Task: find the strain along [001] under uniaxial stress at which the volume per atom of InTlCu2Se4 (I-4) reached 25.90 Å³, within 0.01 Å³. Calculations were run with PBE in GPAW. We could run the calculations at -2.4, -1.2, 0, +1.2 and +2.4 %, and at no other settings.

The series began at 0 %, with a result of 26.04 Å³.

Since the value was too high and stretching a crystal usually gives it more volume, the setting was moved to -1.2 %. That run gave 25.97 Å³.

From a straight line through the last two points, the target lay at about -2.4 %. At -2.4 %, the nearest available setting, the result was 25.91 Å³.

The search ended here, since the result was inside the tolerance. Total: three runs.

Runs, in the order made:

```
strain (%)	volume per atom (Å³)
0	26.04
-1.2	25.97
-2.4	25.91
```